We sought the biaxial strain in the (001) plane at which the mean nearest-neighbour distance of SiGe (zinc blende) reaches 2.4187 Å, within 0.0010 Å, using PBE calculations in CP2K 2026.2. Only the settings -1, -0.5, 0, +0.5 and +1 % can be computed.

At 0 %, the first calculation gave 2.4269 Å. So far the result is too high. It is known that stretching a crystal usually moves its atoms apart. The search therefore moves to -1 %. There the value is 2.4165 Å. The target lies between the results at -1 % and 0 %, so the next run was at -0.5 %, between them. It gave 2.4217 Å. No available setting meets the tolerance. The results for -1 % and -0.5 %, two adjacent settings, lie on either side of 2.4187 Å. The better of these is -1 %, giving 2.4165 Å. Interpolating linearly between them, the target would be reached at about -0.79 %.